Here is how I searched 9 crystals of space group I-42m that contain germanium for a band gap of 0.354 eV, to within 0.080 eV. Each candidate was calculated separately with LDA in VASP 6.6.1. From earlier calculations, the mean nearest-neighbour distance of each candidate is already known:

| candidate | mean nearest-neighbour distance (Å) |
|---|---|
| Zn2GeSe4 | 2.385 |
| Zn2GeS4 | 2.242 |
| NbGa4Fe2WGe4 | 2.505 |
| CrGa4Fe2WGe4 | 2.479 |
| Si7Ge | 2.347 |
| SrLi2GeS4 | 2.361 |
| Hg2GeSe4 | 2.446 |
| ZnCu2GeTe4 | 2.534 |
| Ga4Fe2WMoGe4 | 2.492 |

From what we already know about crystals of space group I-42m that contain germanium, a smaller band gap usually comes with a larger mean nearest-neighbour distance. That guided the next pick.

First up was Zn2GeS4, at 2.317 eV. That was too high. I tried Hg2GeSe4 next, with a mean nearest-neighbour distance of 2.446 Å, which is larger, and found 0.374 eV. So this one fits, and I did not need to look further.